We look for the strain along [010] under uniaxial stress that gives NbVO4 (Cmmm) a density of 5.274 g/cm³, to within 0.006 g/cm³, using PBEsol in Quantum ESPRESSO 7.5. We can run the calculations only at -2, -1, 0, +1 and +2 %.

We start at 0 % and get 5.341 g/cm³.

The current value is too high. Because stretching a crystal usually lowers its density, the search continues with +2 % and gets 5.277 g/cm³.

That lies close enough to 5.274 g/cm³, and the search ends after two runs.